Search among 10 crystals that contain phosphorus for a density of states at the Fermi level of 0.429 states/eV per atom within 0.010 states/eV per atom, calculating one candidate at a time with PBE in SIESTA 5.4.2. Earlier calculations give the volume per atom of each candidate:

```
candidate          volume per atom (Å³)
HfMoP2 (Imm2)                     16.25
Au4SiPbP4 (Amm2)                  20.99
Sc2Zn2P2C (P-6m2)                 17.30
Au4SnPbP4 (Amm2)                  21.48
ScP (rock salt)                   18.76
Ni6Sn2P (P-62m)                   13.54
Al2PN (P-4m2)                     15.22
Hg6As3P (R-3m)                    26.91
Au4GePbP4 (Amm2)                  21.08
Ga2PN (P3m1)                      16.43
```

In earlier results for crystals that contain phosphorus, the density of states at the Fermi level is mostly higher when the volume per atom is larger. This is used to pick candidates.

Start with HfMoP2. Its density of states at the Fermi level is 0.151 states/eV per atom.

The result is too low, so Hg6As3P follows, its volume per atom larger at 26.91 Å³. Result 0.429 states/eV per atom.

This crystal meets the target of 0.429 states/eV per atom within tolerance. Search ends.